The question is which of 9 single layers has an ionisation energy of 6.27 eV, within 0.07 eV. The ionisation energy is calculated for one candidate at a time with HSE06@PBE in GPAW 26.7.0. Geometries were taken from a previous relaxation with r2SCAN.

For each candidate, band gap is already known from earlier calculations and is listed here:

\begin{tabular}{lr}
\hline
candidate & band gap (eV) \\
\hline
Pb2SeS & 2.005 \\
WMo2Se6 & 1.916 \\
Hf2SeS3 & 1.855 \\
Sb & 1.740 \\
ZrBr2 & 1.138 \\
TlF & 4.531 \\
KI & 4.957 \\
PdSe2 & 2.131 \\
RbF & 6.621 \\
\hline
\end{tabular}

For single layers, earlier results show that a larger band gap mostly goes with a higher ionisation energy. This was used to guide the choice.

RbF was calculated first and gives 7.32 eV.

As the result is above the target, TlF was chosen next for its smaller band gap (4.531 eV). This gives 6.61 eV.

This is too high, so a crystal with a smaller band gap is taken next: PdSe2, with a band gap of 2.131 eV. It gives 6.05 eV.

No crystal meeting the criterion was identified in three runs. The required band gap is estimated to lie between 2.131 eV and 4.531 eV, judging from the results obtained and the rule followed in the search. None of the candidates not yet computed has a value in that range. The best result was recorded for PdSe2: 6.05 eV.